Looking for the shear strain between [11-20] and [1-100] that puts the band gap of BN (wurtzite) at 4.93 eV to within 0.01 eV, using PBEsol calculations in the unnamed plane-wave code. The available settings are limited to 0, +0.75, +1.5 and +2.25 %, and the answer must be sought among these.

Run 1 at 0 % gives 4.96 eV. Since the first run already used an extreme setting and its value was too high, the search can only move one way. +1.5 % is next and gives 4.90 eV.

Going by a linear estimate, about +0.75 %. The nearest setting is +0.75 %, giving 4.93 eV. Close enough to 4.93 eV, so we're done.